This search finds the strain along [11-20] under uniaxial stress that brings the transverse strain of SiTe2 (CdI2 type) to −0.4 %, with a tolerance of 0.1 %. All runs were done with BEEF-vdW in VASP. Only the settings -2, -1, +1 and +2 % can be used here, so any value in between has to be judged from these runs.

The first run, at −2 %, gives 0.7 %. The current value is too high, and a crystal that is stretched in one direction usually shrinks across it. This points to +1 % as the next setting. The run gives −0.4 %. That result is close enough to the target, and the search ends.